Using CP2K 2026.2 at the LDA level, we searched for the share of Ge replaced by Si giving Ge (R-3) a lattice parameter a of 9.730 Å, within 0.020 Å. The settings open to us are limited to 0, 12.5, 50, 87.5 and 100 %.

Starting at 100 %, we obtain 9.310 Å. The opening run used the end setting and fell short. Only one side of the range is left to try, so the next run uses 87.5 %, giving 9.366 Å. The result moved towards the target without reaching it. Going further, to 12.5 %, gives 9.663 Å.

The change was in the right direction but too small, so the next run is at 0 %, giving 9.734 Å. Close enough to 9.730 Å, so the search is complete. Between the runs, an exact 9.730 Å corresponds to roughly 0.7 %.